## Which of the films that contain gallium has the wanted minimum direct gap

The question is which of these 10 films that contain gallium has a minimum direct gap of 0.878 eV, within 0.070 eV. The minimum direct gap is calculated with LDA in VASP, one candidate at a time.

Here is the mean nearest-neighbour distance of each candidate, taken from earlier calculations:

<table>
<tr><th>candidate</th><th>crystal structure</th><th>film</th><th>mean nearest-neighbour distance (Å)</th></tr>
<tr><td>GaAlN2(11-20)</td><td>P3m1</td><td>9.4 Å</td><td>1.852</td></tr>
<tr><td>AlGaPN(11-20)</td><td>P3m1</td><td>3.5 Å</td><td>1.964</td></tr>
<tr><td>AlGa4As3P2(11-20)</td><td>R3m</td><td>5.9 Å</td><td>2.373</td></tr>
<tr><td>Ga2O3(100)</td><td>C2/m</td><td>11.8 Å</td><td>1.851</td></tr>
<tr><td>AlGa3O6(100)</td><td>–</td><td>12 Å, Al at the surface</td><td>1.841</td></tr>
<tr><td>GaN(110)</td><td>zinc blende</td><td>6.3 Å</td><td>1.868</td></tr>
<tr><td>GaSb(110)</td><td>zinc blende</td><td>4.3 Å</td><td>2.582</td></tr>
<tr><td>GaIn2AsP2(010)</td><td>Imm2</td><td>6.1 Å</td><td>2.432</td></tr>
<tr><td>GaAs(10-10)</td><td>wurtzite</td><td>13.7 Å</td><td>2.404</td></tr>
<tr><td>GaInSb2(100)</td><td>Pmn2_1</td><td>6.6 Å</td><td>2.662</td></tr>
</table>

For films that contain gallium, earlier results link a larger mean nearest-neighbour distance to a smaller minimum direct gap in most cases. This is used to pick the next candidate. I started with AlGaPN(11-20) and got a minimum direct gap of 2.431 eV. Too high. The next candidate is GaSb(110), whose mean nearest-neighbour distance is larger at 2.582 Å, and it gives 1.220 eV. That is too high, so the next pick has a larger mean nearest-neighbour distance: GaInSb2(100), with 2.662 Å. It gives 0.890 eV. That result is within the tolerance of the target, so this is the crystal the search was after.